Which of 15 crystals of four elements has an effective electron mass of 0.147 mₑ, within 0.020 mₑ? The effective electron mass is calculated for one candidate at a time, with LAK in VASP 6.6.1. The structures used here were obtained beforehand by relaxation with r2SCAN.

Listed below, for each candidate, is the band gap as obtained in earlier calculations.

| candidate | structure | band gap (eV) |
|---|---|---|
| Na2Mg2SbP | Cm | 1.13 |
| Ge2SnTe2Se | P3m1 | 0.63 |
| Ga5InSb5As | Cm | 0.40 |
| Sr2ZrSnO6 | P4/mbm | 3.96 |
| AlGaInP3 | P3m1 | 1.98 |
| SrCaTi2O6 | P4/mmm | 2.51 |
| Cd4TeSeS2 | Cm | 1.10 |
| LaAl2BiO6 | P4/nbm | 3.61 |
| Ba3Zr2HfO9 | Cmmm | 4.00 |
| Na2ZnSiO4 | C222_1 | 3.84 |
| BaCaTi2O6 | P4/mmm | 2.45 |
| Cs2AgSbBr6 | Fm-3m | 1.31 |
| AlGa2BSb4 | Cm | 0.32 |
| MgZnGeO4 | Cm | 2.27 |
| AlAg2BS4 | I-4 | 2.97 |

In the earlier results for crystals of four elements, the effective electron mass was mostly larger for crystals whose band gap is larger. This trend guided the order in which candidates were examined.

The first candidate is Sr2ZrSnO6, and its effective electron mass comes out as 0.385 mₑ.

The last value lies above the target. Moving to a smaller band gap, MgZnGeO4 (2.27 eV) is calculated, and 0.324 mₑ is obtained.

With the result too high, Cd4TeSeS2 is taken next, as its band gap of 1.10 eV is smaller. It gives 0.143 mₑ.

The target of 0.147 mₑ is matched within the tolerance by this crystal, and the search was closed after three runs.